## Adjusting the strain along [010] under uniaxial stress to obtain a target transverse strain for Ge2BiSb3Te8 (Cm)

Calculations with PBEsol in VASP 6.6.1 were used to establish the strain along [010] under uniaxial stress at which Ge2BiSb3Te8 (Cm) attained a transverse strain of 0.511 %, with a tolerance of 0.100 %. The grid of settings comprised -3, -1.5, +1.5 and +3 % only.

A first calculation was made at -3 % and gave 0.991 %.

The result was too high. It is known that a crystal that is stretched in one direction usually shrinks across it. The search therefore moved to -1.5 %, and this run gave 0.550 %.

With this result inside the tolerance, the search ended.